To establish the strain along [100] under uniaxial stress at which the mean nearest-neighbour distance of Ba2SrTi3O9 (P4/mmm) equaled 2.1197 Å to within 0.0010 Å, a series of rigid-ion Morse calculations was run in LAMMPS. Only the settings -4.5, -3, -1.5 and 0 % were available for the calculations.

We started at -3 % and obtained 2.1292 Å.

The next step followed from the fact that stretching a crystal usually moves its atoms apart. Given that the value so far was too high, -4.5 % was evaluated and produced 2.1195 Å. The target of 2.1197 Å was thus met within the tolerance, and no further runs were made.